Selecting among crystals that contain carbon by effective hole mass

Among 12 crystals that contain carbon, one with an effective hole mass of 0.325 mₑ, within 0.080 mₑ, is sought. Calculations use PBE in Quantum ESPRESSO, one candidate per run. The candidates and their minimum direct gaps, from earlier calculations:

| candidate | minimum direct gap (eV) |
|---|---|
| Si5SnC6 (P31m) | 2.474 |
| LiC (Immm) | 3.556 |
| Si3CO8 (C2) | 5.848 |
| BPC2 (P222_1) | 0.795 |
| Si3Pb2C5 (C2) | 2.019 |
| BaCO3 (Pnma) | 4.368 |
| BaMgC2O6 (R-3m) | 4.195 |
| GeCO4 (C2) | 4.037 |
| TiSi3C4 (P3m1) | 1.372 |
| SiGeC14 (Imm2) | 1.555 |
| SnCN2 (R-3m) | 1.682 |
| CaBe2CS (P3m1) | 2.173 |

Earlier results for crystals that contain carbon mostly pair a larger minimum direct gap with a larger effective hole mass. The next candidate is chosen on that basis.

1. Starting with BaCO3, the calculated effective hole mass is 2.306 mₑ.
2. The result is above target. Next is SnCN2, with a smaller minimum direct gap of 1.682 eV, giving 0.363 mₑ.

SnCN2 meets the target with 0.363 mₑ, after two runs.